For NaGe5 (P-42_1m), the strain along [110] under uniaxial stress giving a transverse strain of 0.32 % (within 0.03 %) is determined by a series of r2SCAN runs in VASP 6.6.1. No settings other than -2, -1, +1 and +2 % were considered in the runs.

Starting at +2 %, a value of -0.25 % is obtained. The result is too low, and a crystal that is stretched in one direction usually shrinks across it. The next setting is therefore +1 %, for which -0.12 % is obtained. A straight line through the last two runs reaches the target at about -2.4 %. The nearest available setting, -2 %, gives 0.34 %. The target is thus met within the tolerance after three runs.